**Going through crystals of space group C2/m to match a volume per atom**

The goal is to find, among 12 crystals of space group C2/m, one with a volume per atom of 63.41 Å³ to within 2.00 Å³. We compute the volume per atom candidate by candidate, using PBE in VASP 6.6.1. Each candidate comes with a known mean atomic mass:

| candidate | mean atomic mass (u) |
|---|---|
| HfSn3Se8 | 97 |
| Be3CdS2 | 34 |
| Li2AlO | 14 |
| Rb | 85 |
| Ho3N | 127 |
| Ta3S4 | 96 |
| PrBe3Si | 39 |
| Ba | 137 |
| Mg3Cd2O5 | 38 |
| Ag4BrCl3 | 77 |
| Al2Cu | 39 |
| Sc2GeTe4 | 96 |

So for crystals of space group C2/m, earlier results say the mean atomic mass and the volume per atom mostly rise together. A higher mean atomic mass tends to mean a larger volume per atom, and we pick on that basis.

Our first calculation is for Al2Cu, which comes to 15.72 Å³. The result lies below the target. The next candidate therefore has a higher mean atomic mass, namely Ho3N at 127 u, and gives 22.29 Å³. This undershoots. The search turns to Ba, whose mean atomic mass is higher at 137 u. The result is 64.78 Å³. That matches 63.41 Å³, so the search ends here after three runs.